Selecting among crystals that contain tungsten by density of states near the Fermi level

The search covers 13 crystals that contain tungsten, looking for a density of states near the Fermi level of 0.44 states/eV per atom with a tolerance of 0.04 states/eV per atom. Each candidate is calculated separately with vdW-DF-cx in SIESTA. The mean atomic mass of each candidate is already known and listed below.

```
candidate         mean atomic mass (u)
HfWSi4 (Amm2)                    79.11
TaWN (P3m1)                     126.27
WN (wurtzite)                    98.92
ReWO6 (P4/mmm)                   58.26
PdWSe4 (P2/m)                   101.02
HfW3N4 (C2/m)                    98.25
PtWSe4 (P2/m)                   115.80
ReWTe4 (P-6m2)                  146.74
CoW6Mo (P-6m2)                  157.24
NbPtIrW5 (Pmm2)                 174.93
InWO4 (Cmmm)                     60.44
WSnSe2S2 (P-6m2)                 87.44
RbW2O6 (Fm-3m)                   61.02
```

Earlier results for crystals that contain tungsten show that those with a higher mean atomic mass mostly have a higher density of states near the Fermi level, and this guides the choice of candidates.

The search opens with TaWN, at 0.58 states/eV per atom. The next candidate, PtWSe4, has a lower mean atomic mass of 115.80 u, chosen because the last result was too high. Its result is 0.55 states/eV per atom. From a linear estimate, the target should correspond to a mean atomic mass of about 77.41 u. Next is HfWSi4, whose mean atomic mass of 79.11 u is nearest to that, giving 0.45 states/eV per atom. This crystal meets the target of 0.44 states/eV per atom, so the search ends after three runs.